## Biaxial strain in the (0001) plane as a means of fixing the volume per atom of W4SeS7 (R3m)

For W4SeS7 (R3m), the biaxial strain in the (0001) plane is sought that gives a volume per atom of 17.57 Å³, with a tolerance of 0.02 Å³. All runs use SevenNet-l3i5+D3(BJ) in SevenNet. Calculations can be carried out at the following settings only: -1, -0.5, 0, +0.5 and +1 %.

Run 1, at -1 %, gives 17.33 Å³.

At this stage the result is too low, and stretching a crystal usually gives it more volume. Setting 0 % is therefore run next. It gives 17.57 Å³.

This meets the target of 17.57 Å³ within the tolerance, and the search stops here.